Searching crystals of space group P3m1 that contain nitrogen for a target minimum direct gap

Using PW91 in SIESTA 5.4.2, we calculate the minimum direct gap of 14 crystals of space group P3m1 that contain nitrogen one at a time until we find one that reaches 5.0 eV within 0.1 eV.

From earlier calculations we already know the volume per atom of each candidate, as listed in the following table.

| candidate | volume per atom (Å³) |
|---|---|
| Ga2InN3 | 13.4 |
| Y2AlInN4 | 16.0 |
| GaInN2 | 14.1 |
| ScGaN2 | 13.3 |
| Sc2Al3GaN6 | 9.8 |
| AlBN2 | 8.4 |
| InBN2 | 10.9 |
| ScGa2B3N6 | 9.3 |
| GaAl3N4 | 11.0 |
| AlGa2N3 | 11.5 |
| ScAlN2 | 12.6 |
| AlBPN | 11.8 |
| AlGaInN3 | 12.9 |
| AlInB2N4 | 9.5 |

Our choice is guided by earlier results for crystals of space group P3m1 that contain nitrogen, in which a larger volume per atom mostly went along with a smaller minimum direct gap.

Our first choice is ScGaN2, for which we obtain 2.2 eV.

As the last result is too low, we pick ScGa2B3N6, whose volume per atom of 9.3 Å³ is smaller, and find 2.5 eV.

To raise the result, a candidate with a smaller volume per atom is selected: AlBN2 (8.4 Å³), giving 5.0 eV.

This crystal thus meets the target of 5.0 eV within the tolerance, and the search is complete after three runs.